### Matching a required formation energy within crystals of space group Cm

This memo records a search among 11 crystals of space group Cm for a formation energy of −0.4044 eV/atom within 0.0500 eV/atom, calculating one candidate at a time with LDA in CP2K 2026.2.

Known mean nearest-neighbour distances of the candidates, from earlier calculations, are as follows.

```
candidate    mean nearest-neighbour distance (Å)
Sb4Te5Se                                    2.96
ScSb3Te5Se                                  2.82
AlGa2N3                                     1.90
ScAl2InS6                                   2.34
GeTe3S                                      2.68
Ge2SnS3                                     2.53
YAl2Ga2InP6                                 2.38
AlGa3In2P6                                  2.40
AlGa3InAsP4                                 2.37
Al3In2BN6                                   1.82
SiGe4Sn5                                    2.51
```

The choice of candidate follows a trend seen in earlier results for crystals of space group Cm. There, a larger mean nearest-neighbour distance mostly comes with a higher formation energy. The search starts with GeTe3S, which gives 0.0154 eV/atom. Since the value exceeds the target, AlGa3InAsP4 is chosen next for its smaller mean nearest-neighbour distance of 2.37 Å. Result: −0.3971 eV/atom. This crystal meets the target of −0.4044 eV/atom within tolerance. The search ends after two runs.